A crystal with a maximum zone-centre phonon frequency without LO shift of 333 cm⁻¹, within a tolerance of 30 cm⁻¹, is sought among 14 crystals of three elements. Calculations are performed one crystal at a time, with PBE in the unnamed code. The volume per atom of each candidate is known from earlier calculations and is listed below.

```
candidate                  volume per atom (Å³)
CaLiF3 (cubic perovskite)                10.641
Mg2AgPd (P4/mmm)                         17.393
MgZn2O3 (P-3m1)                           9.973
MgBe3O4 (P3m1)                            8.272
Hf3NbO8 (I-42m)                          11.320
Rb5AgSe3 (P-62m)                         42.583
Ti6AlN7 (C2/m)                            9.448
GaIn2P3 (Imm2)                           24.470
K2SnBr6 (Fm-3m)                          35.517
Zr4HfO10 (I4/m)                          11.134
Al2BN3 (P3m1)                             9.142
Si4GeC3 (P-43m)                          12.860
ZnRh2O4 (spinel)                         11.398
MoSiC2 (P3m1)                            11.733
```

Among crystals of three elements, a larger volume per atom has mostly been found together with a lower maximum zone-centre phonon frequency without LO shift in earlier results, and the search is guided accordingly.

A first calculation for Zr4HfO10 gave a maximum zone-centre phonon frequency without LO shift of 639 cm⁻¹. As the last result is too high, GaIn2P3, with a larger volume per atom (24.470 Å³), was calculated next and gave 347 cm⁻¹. The target of 333 cm⁻¹ is thereby met within the tolerance, and this crystal is identified as the one sought.